### Mean nearest-neighbour distance of HfSiSn2O8 (Cmmm) as a function of biaxial strain in the (001) plane

At which biaxial strain in the (001) plane does the mean nearest-neighbour distance of HfSiSn2O8 (Cmmm) come to 1.943 Å, within 0.002 Å? Runs with revTPSS in VASP were made to find out. Only the settings -1.5, 0, +1.5 and +3 % were available for the runs.

At 0 %, the first run gave 1.922 Å. So far the value had been too low. It is known that stretching a crystal usually moves its atoms apart. On that basis +1.5 % was chosen next, and it gave 1.934 Å.

From the last two runs, a linear estimate pointed to about +2.6 %. At +3 %, the nearest setting available, the result was 1.944 Å. The result fell within the tolerance, and no further runs were needed.